We have 9 crystals that contain gallium. We want one with a minimum direct gap of 2.9 eV, give or take 0.2 eV. Each candidate is calculated in turn with GLLB-SC in GPAW. The geometries come from an earlier relaxation with PBEsol. Each candidate's mean atomic mass is known in advance, as follows:

| candidate | structure | mean atomic mass (u) |
|---|---|---|
| AlGa6InN8 | P-42m | 42.01 |
| Sc2GaInO6 | R3 | 37.04 |
| Al2GaInSbAs3 | P2_1 | 73.13 |
| Al2Ga2SbAsP2 | Cm | 56.51 |
| SrGaGeH | P3m1 | 57.75 |
| Ga3P2N | Cmc2_1 | 47.52 |
| Ga3AsP2 | Cmc2_1 | 57.67 |
| ScAlGaInO6 | R3 | 35.25 |
| GaIn4AsP4 | Cm | 72.78 |

Earlier results on crystals that contain gallium help here. Where the mean atomic mass is higher, the minimum direct gap is mostly smaller. The next candidate is chosen on this basis.

The first candidate is ScAlGaInO6. Its minimum direct gap comes out as 5.5 eV.

The result is too high. Al2Ga2SbAsP2 has a higher mean atomic mass, namely 56.51 u. It comes out at 1.2 eV.

Linear estimate from the last two results: mean atomic mass about 48.10 u. Closest remaining candidate Ga3P2N (47.52 u) gives 2.9 eV.

So Ga3P2N is the answer: it gives 2.9 eV. The search used three runs.